We determine the thickness of a film with (100) faces at which Si3GeC2 (Imm2) has a surface energy of 1.706 J/m². The tolerance is 0.004 J/m². Calculations use PBEsol as implemented in SIESTA. Calculations are available only at 4.8, 6.4, 8 and 9.6 Å.

At 9.6 Å, the first calculation yields 1.613 J/m².

The first run used a setting at one end of the range and gave a value that is too low. Only settings on one side remain. The next run therefore uses 6.4 Å, which gives 1.718 J/m².

The results at 6.4 Å and 9.6 Å bracket the target. The next run uses 8 Å, between the two. This yields 1.708 J/m².

The search is complete after three runs, as this result lies within the tolerance.